Strain along [001] under uniaxial stress required for a target volume per atom in Cu3N (ReO3 type)

For Cu3N (ReO3 type), the strain along [001] under uniaxial stress giving a volume per atom of 13.272 Å³, within 0.020 Å³, is located through PET-MAD-S 1.6 calculations in UPET. Runs are possible only at -3.6, -2.4, -1.2 and 0 %.

Starting at 0 % gives 13.434 Å³. The value is too high. Since stretching a crystal usually gives it more volume, the next run uses -1.2 %, which gives 13.330 Å³. A straight-line estimate gives about -1.9 %. The nearest setting, -2.4 %, yields 13.232 Å³. Look at -2.4 % and -1.2 %. No other setting lies between them. The target of 13.272 Å³ falls between their results. But both results miss the tolerance. So the search ends with -2.4 % as the closest, at 13.232 Å³. Drawing a straight line between the two results gives about -1.9 %.